The pressure is varied until the lattice parameter a of LiGaAsCl (I2_12_12_1) comes to 5.78 Å, within 0.01 Å. The runs use PET-MAD-S 1.6 in UPET. The available settings are 0, 1.5, 3 and 6 GPa, and no others can be run.

The first setting is 6 GPa, and it gives 5.64 Å. The current result is too low, and pressure usually shortens the lattice parameters. The search therefore continues with 1.5 GPa, which gives 5.78 Å. That meets the target within the tolerance, so the search finishes with two runs.